The density of Hf2WSiO8 (Pm) depends on the pressure. Using PBEsol in VASP 6.6.1, we search for the setting that brings it to 8.971 g/cm³, within 0.008 g/cm³. Runs are available at 0, 1.5, 3 and 4.5 GPa and at no other settings.

The run at 0 GPa serves as a starting point and gives 8.818 g/cm³. Because the current value is too low and pressure raises the density, the setting is moved accordingly. The run at 3 GPa gives 8.923 g/cm³. The last two runs suggest, by a linear estimate, a setting of about 4.4 GPa. The closest one available is 4.5 GPa, and it yields 8.974 g/cm³. This result lies within the tolerance of the target, and the search ends here.